Exercise: matching a density within a set of crystals of three elements

We are given 13 crystals of three elements and need one with a density of 9.726 g/cm³, to within 0.200 g/cm³. Candidates are calculated one by one using SevenNet-0 in SevenNet 0.13.0.

Already available for each candidate is its mean atomic mass, as listed here.

```json
[
  {"candidate": "MgZnF4 (I4_1/amd)", "mean atomic mass (u)": 27.6},
  {"candidate": "Sc3AlO6 (Cm)", "mean atomic mass (u)": 25.8},
  {"candidate": "ZnNi4O5 (Immm)", "mean atomic mass (u)": 38.0},
  {"candidate": "LiAlSe2 (R3m)", "mean atomic mass (u)": 48.0},
  {"candidate": "HfSn3O8 (P2)", "mean atomic mass (u)": 55.2},
  {"candidate": "Si3Ge4Sn (Amm2)", "mean atomic mass (u)": 61.7},
  {"candidate": "Sr2Pt3O8 (R-3m)", "mean atomic mass (u)": 68.3},
  {"candidate": "MgZnTe2 (R3m)", "mean atomic mass (u)": 86.2},
  {"candidate": "TaMnFe4 (P6_3mc)", "mean atomic mass (u)": 76.5},
  {"candidate": "CoNi2Pd (P-6m2)", "mean atomic mass (u)": 70.7},
  {"candidate": "AlIn3N4 (Pm)", "mean atomic mass (u)": 53.4},
  {"candidate": "TiMoN (I4_1md)", "mean atomic mass (u)": 52.6},
  {"candidate": "YGaN2 (P4/mmm)", "mean atomic mass (u)": 46.7}
]
```

For crystals of three elements, a higher mean atomic mass mostly goes with a higher density, as earlier results show. We use this to choose.

To start, we take HfSn3O8, which gives 7.402 g/cm³. As the value falls short of the target, the next candidate should have a higher mean atomic mass. This is TaMnFe4, at 76.5 u, which gives 10.302 g/cm³. Drawing a straight line through the last two points suggests a mean atomic mass of roughly 72.3 u. We take CoNi2Pd, with 70.7 u, and obtain 9.647 g/cm³. This is the crystal we were looking for, so the search ends.